## Finding the biaxial strain in the (100) plane that gives Ba2ZrSnO6 (P4/mmm) a chosen density

Using PET-OMAD-S in UPET, I searched for the biaxial strain in the (100) plane at which Ba2ZrSnO6 (P4/mmm) has a density of 6.59 g/cm³, within 0.02 g/cm³. The answer has to come from runs at -1.5, 0, +1.5 and +3 %, as I cannot run at any other setting.

At 0 %, the first run gives 6.72 g/cm³.

The current value is too high. From physics, stretching a crystal usually lowers its density. The next setting is therefore +1.5 %, and there the value is 6.58 g/cm³.

I accepted this value, since it lies within the tolerance, and made no further runs.

Interpolated between the runs, the value of exactly 6.59 g/cm³ lies at about +1.39 %.